Which of 12 crystals that contain scandium has a band gap of 1.771 eV, within 0.100 eV? Calculations with WC in SIESTA answer this, one candidate at a time. As a starting point, the following table lists the mean nearest-neighbour distance for each candidate, as known from earlier calculations.

| candidate | structure | mean nearest-neighbour distance (Å) |
|---|---|---|
| ScAlGaInS6 | R3 | 2.447 |
| Ba2ScTaO6 | Fm-3m | 2.189 |
| ScGaN2 | P4/mmm | 2.191 |
| Sc5InN6 | Cm | 2.135 |
| ScTaPb2O6 | Fm-3m | 2.165 |
| ScPd3 | Cu3Au type | 2.791 |
| ScVO4 | I4_1/amd | 1.776 |
| ScGaO3 | P3m1 | 2.015 |
| ScAlN2 | P3m1 | 1.948 |
| ScZnInO4 | R3m | 2.032 |
| Na2ScTe2F | Cmmm | 2.586 |
| Lu2ScAlO6 | R3 | 2.006 |

Earlier results for crystals that contain scandium show that those with a larger mean nearest-neighbour distance mostly have a smaller band gap. This guides the choice among the candidates. The search starts with ScVO4, and the result is 2.555 eV. To bring the result down, a crystal with a larger mean nearest-neighbour distance is chosen, namely ScAlN2 at 1.948 Å, and it yields 3.277 eV. Contrary to the rule of thumb, ScAlN2 takes the result further from the target, which shows that the mean nearest-neighbour distance is not the only factor at work. We continue the search all the same. Since the result exceeds the target, we turn to a larger mean nearest-neighbour distance and take ScGaN2, with 2.191 Å, which gives 0.000 eV. On a linear estimate from the last two results, the target corresponds to a mean nearest-neighbour distance of roughly 2.060 Å. The closest remaining candidate is ScZnInO4, at 2.032 Å, which yields 1.828 eV. With this value inside the tolerance, the crystal in question has been found.